This search covers 10 crystals of space group I422. The target is a Young's modulus of 63.55 GPa, within 5.00 GPa, calculated with MACE-MPA-0 in MACE for one candidate at a time. The mean nearest-neighbour distance of every candidate is known from previous calculations and is tabulated as follows.

| candidate | mean nearest-neighbour distance (Å) |
|---|---|
| In4CuPd | 2.82 |
| Al4CuRu | 2.55 |
| SrCaO4 | 1.86 |
| Zr4CoHg | 2.81 |
| Ta4NiRu | 2.62 |
| Al4NiPt | 2.57 |
| In4NiCu | 2.76 |
| Al4CoPt | 2.55 |
| MnFeGe4 | 2.57 |
| Co10B4TeC | 2.04 |

The choice is guided by earlier results for crystals of space group I422: in these, a larger mean nearest-neighbour distance mostly accompanies a lower Young's modulus. Starting with Co10B4TeC, the result is 212.83 GPa. The result exceeds the target, so the search turns to a larger mean nearest-neighbour distance. With In4CuPd, whose mean nearest-neighbour distance is 2.82 Å, the value is 57.53 GPa. Drawing a straight line through the two latest results gives a mean nearest-neighbour distance of about 2.79 Å. Zr4CoHg, with 2.81 Å, is closest among those left and yields 56.80 GPa. The result for Zr4CoHg does not follow the rule of thumb and lies further from the target. Factors other than the mean nearest-neighbour distance must matter, so the search is continued. Since the result is too low, In4NiCu is chosen next for its smaller mean nearest-neighbour distance of 2.76 Å. The result is 64.05 GPa. With the target at 63.55 GPa, this result is close enough, and the search concludes with this crystal.